Goal: the volume per atom that brings the pressure of SiC (zinc blende) to 0 GPa, within 1 GPa. Each run is a calculation with r2SCAN+D4 in VASP 6.6.1. Runs are possible only at the following settings: 9.855, 10.265, 10.471 and 10.676 Å³.

First run: at 10.676 Å³, the value is −8 GPa.

So far the result is too low. It is known that a smaller volume means a higher pressure. That points to 10.265 Å³ as the next setting, and it gives 0 GPa. This lies within the tolerance of the target, so the search ends here.